Here the biaxial strain in the (001) plane is varied until the calculated density of Si5GeN8 (Pm) lies within 0.006 g/cm³ of 3.657 g/cm³. All runs use SevenNet-0+D3(BJ) in SevenNet 0.13.0. No runs can be made between the listed settings, which are -2.4, -1.6, -0.8 and 0 %.

The initial run is made at -0.8 % and returns 3.622 g/cm³.
It is known that stretching a crystal usually lowers its density. With the value so far too low, the workflow continues on the side this indicates and calculates -1.6 %, which yields 3.659 g/cm³.
The result is within the tolerance, so the workflow accepts it and stops the search.